For GaBPN (P3m1), we search for the biaxial strain in the (0001) plane that brings the volume per atom to 10.986 Å³, accepting any result within 0.040 Å³. All runs use PBEsol in VASP. Runs are available at -3.6, -2.4, -1.2 and 0 % and at no other settings.

We begin at 0 % and obtain 11.704 Å³.

The value obtained so far is too high. Since stretching a crystal usually gives it more volume, the next run uses −2.4 %, which gives 11.211 Å³.

At −3.6 %, the available setting closest to the linear estimate of −3.5 % from the last two runs, the result is 10.970 Å³.

This is within the tolerance, so the search is complete.